**Pressure required for a target lattice parameter c in Li3Ag3AsP (P3m1)**

Which pressure brings the lattice parameter c of Li3Ag3AsP (P3m1) to 7.7277 Å, within 0.0300 Å? MACE-MPA-0 calculations in MACE are made at several settings to find out. Runs are available only at 0, 5, 10 and 20 GPa.

Starting at 0 GPa gives a value of 7.9707 Å. So far the value was too high. The next setting, 5 GPa, lies on the side indicated by the fact that pressure usually shortens the lattice parameters. Its result was 7.7113 Å. This lies within the tolerance of the target, so the search ends.